Runs at different values of the pressure were performed with LDA in VASP in order to bring the minimum direct gap of BaO (NiAs type) to 2.260 eV, within 0.010 eV. The set of settings for which runs are possible is limited to 0, 4, 8, 12 and 16 GPa.

A first run at 0 GPa gives 2.369 eV. A value that was too high was obtained at the extreme setting used first, so that only one side of the range was left to be searched. The calculation with 4 GPa gave 2.320 eV.

Assuming a linear dependence between the last two points, the target would be reached at about 8.9 GPa. At 8 GPa, the nearest setting available, 2.265 eV is obtained. Since the deviation from 2.260 eV is within the tolerance, this setting was accepted and the search was terminated after three runs.